Finding a crystal with a chosen volume per atom among crystals of space group P4/mmm

Among 10 crystals of space group P4/mmm, one with a volume per atom of 10.5 Å³ (tolerance 0.1 Å³) is sought. Candidates are calculated one after the other with CHGNet 0.3.0 in the chgnet package. For all candidates, the mean atomic mass is known in advance. The values are as follows.

```
candidate  mean atomic mass (u)
MnFe                      55.39
Ga2CoNi                   64.27
FePt3                    160.27
CrMoO6                    30.49
LaHf2CuO6                 65.54
La2YAlO6                  48.97
BaCaHf2O6                 63.04
Al4GaIr5                 113.88
Ba2TeSe                  120.31
LuPb2SbO6                 80.71
```

Earlier results for crystals of space group P4/mmm show that those with a higher mean atomic mass mostly have a larger volume per atom. This guides the choice of the next candidate. The first candidate is Ga2CoNi, and its volume per atom comes out as 12.2 Å³. To bring the value down, we go to a lower mean atomic mass. The candidate MnFe, at 55.39 u, gives 10.5 Å³. The search is complete after two runs, with this crystal as the result.